Take Ag2O (CdI2 type). We change its strain along [11-20] under uniaxial stress until the Fermi velocity is 3.490 ×10⁵ m/s, within 0.004 ×10⁵ m/s. The calculations are PBE, done in the unnamed plane-wave code. There are runs at -2, -1, 0, +1 and +2 %. Those are the only settings we can use.

At +2 %, the first run gives 3.542 ×10⁵ m/s. With the extreme setting yielding an excessive value in the first run, the remaining candidates all lie on a single side. The subsequent calculation at 0 % returns 3.515 ×10⁵ m/s. Use the last two points for a linear estimate. That gives about -1.9 %. The available setting nearest to it is -2 %, with 3.460 ×10⁵ m/s. Draw a straight line through the last two runs. It hits the target at about -0.9 %. The nearest setting we can use is -1 %, and it gives 3.492 ×10⁵ m/s. This is close enough. The run at -1 % gives 3.492 ×10⁵ m/s. The search needed four runs.